# Finding the pressure that gives MgPbF6 (P4/mmm) a target mean nearest-neighbour distance

This work finds, by r2SCAN calculations with VASP, the pressure for which the mean nearest-neighbour distance of MgPbF6 (P4/mmm) equals 2.0255 Å to within 0.0030 Å. The accessible settings are limited to 0, 1.5, 3, 4.5 and 6 GPa.

Initially, at 0 GPa, the value is 2.0575 Å. Because pressure usually brings the atoms closer together, a result that is too high points to 3 GPa as the next setting. This run gives 2.0251 Å. The result agrees with the target of 2.0255 Å within the tolerance, and the search is complete.